The aim is a volume per atom of 10.36 Å³ (tolerance 0.02 Å³) for SnSiO4 (Cmmm), to be reached by varying the biaxial strain in the (001) plane. Calculations use PBE+D3 in CP2K 2026.2. No setting other than 0, +1, +2 and +3 % can be sampled.

At 0 %, the initial calculation yields 10.21 Å³.

+1 % is chosen next because the value is too low and stretching a crystal usually gives it more volume. This run gives 10.35 Å³.

This value falls inside the tolerance, which concludes the search.